**Which of the films with (110) faces reaches the wanted ionisation energy**

This workflow searches 8 films with (110) faces for one whose ionisation energy equals 4.5 eV to within 0.1 eV, calculating candidates one after another with RPBE+D3 in GPAW. A prior relaxation with PBEsol provided the crystal structures on which these calculations are based. For each candidate, the band gap is known from previous calculations. The values are as follows.

```json
[
  {"candidate": "MgO(110)", "crystal structure": "rock salt", "film": "13.4 Å", "band gap (eV)": 2.17},
  {"candidate": "In2SbP(110)", "crystal structure": "–", "film": "8 Å, Sb at the surface", "band gap (eV)": 0.57},
  {"candidate": "InP(110)", "crystal structure": "–", "film": "8 Å, P at the surface", "band gap (eV)": 1.40},
  {"candidate": "InAs(110)", "crystal structure": "zinc blende", "film": "4.3 Å", "band gap (eV)": 1.61},
  {"candidate": "Rb3I2Br(110)", "crystal structure": "P4/mmm", "film": "9.1 Å", "band gap (eV)": 3.39},
  {"candidate": "BaTe(110)", "crystal structure": "rock salt", "film": "19.7 Å", "band gap (eV)": 1.35},
  {"candidate": "SiO2(110)", "crystal structure": "I-42d", "film": "5.3 Å", "band gap (eV)": 4.46},
  {"candidate": "AlSb(110)", "crystal structure": "zinc blende", "film": "10.9 Å", "band gap (eV)": 0.54}
]
```

Among films with (110) faces, earlier results show that those with a larger band gap mostly have a higher ionisation energy. This guides the choice of the next candidate.

1. Beginning with BaTe(110), the workflow obtains an ionisation energy of 3.9 eV.
2. The result falls short of the target, so the search moves to MgO(110), whose band gap of 2.17 eV is larger. It gives 4.5 eV.

Since the result lies within the tolerance around the target of 4.5 eV, this crystal is the one sought, and the search is complete.